Searching over the biaxial strain in the (0001) plane for a target volume per atom in Ge3C2S2 (P3)

For Ge3C2S2 (P3), which biaxial strain in the (0001) plane gives a volume per atom of 19.66 Å³, to within 0.07 Å³? Calculations with r2SCAN, run in VASP, will tell us. The set of available settings is limited to 0, +1, +2 and +3 %.

The first run, at 0 %, gives 19.50 Å³.

At this stage the value is too low. We know that stretching a crystal usually gives it more volume, so we move to +1 % and obtain 19.87 Å³. Neither 0 % nor +1 % gives a result within the tolerance, even though the target of 19.66 Å³ lies between them and they are adjacent settings. The closest result is that of 0 %, namely 19.50 Å³, and a linear estimate places the target at about +0.4 %.